A target shear modulus among crystals that contain cadmium

Suppose we want a crystal with a shear modulus of 28.9 GPa, give or take 1.0 GPa, among 12 crystals that contain cadmium. We calculate the shear modulus of the candidates one by one with r2SCAN, using the unnamed code.

Earlier calculations already give the mean nearest-neighbour distance of each candidate, as listed in the following table.

| candidate | structure | mean nearest-neighbour distance (Å) |
|---|---|---|
| Cd4SeS3 | P3m1 | 2.5579 |
| ZrCdO3 | R3c | 2.0921 |
| CdTe | P3_221 | 2.8702 |
| Cd3Br4F2 | I4/mmm | 2.4245 |
| Cd5Se2S3 | I-4m2 | 2.5808 |
| CdP2 | I4_122 | 2.3485 |
| MgCd2Se2S | I-4m2 | 2.5645 |
| K2ZnCdP2 | P-6m2 | 2.7984 |
| Cd2TeSe | R3m | 2.7029 |
| ZnCdHgO3 | C2/m | 2.0841 |
| Mg2Zn3CdO6 | R3 | 1.9820 |
| Zn5CdS6 | P3m1 | 2.3473 |

Among crystals that contain cadmium, earlier results show that the shear modulus is mostly lower when the mean nearest-neighbour distance is larger. This guided which candidate we tried.

1. The first candidate is Cd3Br4F2, and its shear modulus comes out as 10.8 GPa.
2. We need to bring the value up, so the next crystal should have a smaller mean nearest-neighbour distance. We pick ZrCdO3 (2.0921 Å) and get 71.6 GPa.
3. A straight line through the last two results puts the target at a mean nearest-neighbour distance of about 2.3255 Å. Of the candidates left, Zn5CdS6 comes nearest, with 2.3473 Å, and it gives 30.4 GPa.
4. Drawing a straight line through the last two results, we expect the target near a mean nearest-neighbour distance of 2.3566 Å. The closest remaining candidate is CdP2 (2.3485 Å), which yields 28.6 GPa.

With this result the crystal meets the requirement, and the search stops.